### Cs2NiBrCl5 (I4mm): adjusting biaxial strain in the (001) plane to reach a chosen volume per atom

We determine the biaxial strain in the (001) plane for which the volume per atom of Cs2NiBrCl5 (I4mm) equals 30.9 Å³ within 0.1 Å³, and we do so by running r2SCAN calculations in VASP. We can only run the calculations at -1.2, 0, +1.2 and +2.4 %.

We begin with a run at 0 %, which gives 30.2 Å³. So far the result is too low. We know that stretching a crystal usually gives it more volume. This points to +1.2 %, which yields 30.5 Å³. A straight line through the last two runs reaches the target at about +2.8 %. The nearest available setting is +2.4 %, which gives 30.9 Å³. The result falls within the tolerance, so no further run is needed.